# Finding the share of Ga replaced by Al at which Ga5InN6 (R3) attains a chosen volume per atom

Using PET-MAD-S 1.6+D3(BJ) in UPET 0.3.1, I searched for the share of Ga replaced by Al at which the calculated volume per atom of Ga5InN6 (R3) equals 11.208 Å³ to within 0.040 Å³. Calculations can be carried out only at the following settings: 0, 40, 60, 80 and 100 %.

The initial calculation at 60 % resulted in 11.401 Å³.
With the result above the target and no direction yet known, I tried 40 % next, which gave 11.557 Å³.
The last two runs, joined by a straight line, point to about 85 %. At 80 %, the closest available setting, I obtained 11.229 Å³.
With this value inside the tolerance, I stopped the search after three runs in total.

All runs described above are collected below in the order in which they were made.

```
share replaced (%)  volume per atom (Å³)
60                                11.401
40                                11.557
80                                11.229
```